Objective: identify which of 17 crystals that contain oxygen has a minimum direct gap of 3.25 eV, within 0.10 eV. The minimum direct gap is calculated with PBE in VASP, one candidate at a time.

Known formation energies of the candidates, from earlier calculations, are as follows.

```
candidate   structure  formation energy (eV/atom)
TiGe3O8          Immm                      -1.947
CdSn3O4            Cm                      -1.085
KAlSiO4          P6_3                      -2.800
Mg3CdO4          C2/m                      -2.239
KLaSn2O6        Fm-3m                      -2.015
K3Cr2CuO8       P-3m1                      -1.817
YAlSi2O7           C2                      -3.034
LuSbO4       P2_12_12                      -2.301
AlInSi2O7        C2/m                      -2.539
HfSnO4           P2/c                      -2.570
ZnSiO3            R-3                      -2.130
Ba3ZrTi2O9       Pmm2                      -3.186
NaLaSn2O6        C2/m                      -2.027
MgCu2O4        I4_1/a                      -1.103
Al2Ga2SiO8       C2/m                      -2.468
BaSrO2         P4/mmm                      -2.557
Sc2O3            R-3c                      -3.522
```

Among crystals that contain oxygen, formation energy and minimum direct gap mostly move in opposite directions in earlier results: a higher formation energy goes with a smaller minimum direct gap. The search uses this.

1. Starting with BaSrO2, the calculated minimum direct gap is 2.28 eV.
2. Since the value falls short of the target, YAlSi2O7 is chosen next for its lower formation energy of -3.034 eV/atom. Result: 4.83 eV.
3. Joining the last two results by a straight line gives a formation energy of roughly -2.738 eV/atom for the target. The closest candidate left is KAlSiO4, with -2.800 eV/atom. It gives 4.58 eV.
4. To bring the value down, a crystal with a higher formation energy is taken: HfSnO4, at -2.570 eV/atom. Its result is 3.20 eV.

This crystal is the one sought. The search is complete.